For AlGa (P4/mmm), the lattice parameter c depends on pressure. Which value gives 3.8419 Å, within 0.0060 Å? PBE calculations in VASP decide. The choice of settings is fixed. Calculations can be done at 0, 2, 4, 6 and 8 GPa, and at no other values.

First try: 0 GPa. This gives 3.9418 Å. We know that pressure usually shortens the lattice parameters. The current value is too high. This points to 4 GPa as the next setting. The result is 3.8731 Å. Next comes a linear estimate. The last two runs point to about 5.8 GPa. At 6 GPa, the closest setting, the result is 3.8453 Å. This is within the tolerance. The search ends.